Adjusting pressure to set the lattice parameter c of KLiI2O8 (R-3m)

The question is at which pressure the lattice parameter c of KLiI2O8 (R-3m) equals 19.021 Å, to within 0.060 Å. It is answered by PBEsol calculations carried out in VASP. Runs are available only at the following settings: 0, 2.5, 5 and 7.5 GPa.

The initial calculation at 0 GPa yields 19.666 Å. Because pressure usually shortens the lattice parameters, and the value obtained so far is too high, the search moves to 2.5 GPa. This run gives 19.061 Å. This meets the target within the tolerance, which concludes the search.